Searching over the biaxial strain in the (001) plane for a target strain normal to the plane in NbWSi2Ge2 (C2/m)

Our question concerns NbWSi2Ge2 (C2/m): for which biaxial strain in the (001) plane is its strain normal to the plane equal to 1.2 %, within a tolerance of 0.1 %? We answer it by calculation, using GPAW 26.7.0 with PBEsol. In the present case, a calculation can be run at -1.6, -0.8, +0.8 and +1.6 % only.

The first run, at +1.6 %, gives -0.9 %.

The value so far is too low. We know that a crystal that is stretched in a plane usually gets thinner across it, so the next setting to try is -0.8 %. It gives 0.6 %.

Assuming a straight line through the two most recent points, we expect the target at about -1.76 %. The run at -1.6 %, the nearest available setting, gives 1.2 %.

The result meets the target of 1.2 % within the tolerance, and no further runs are needed.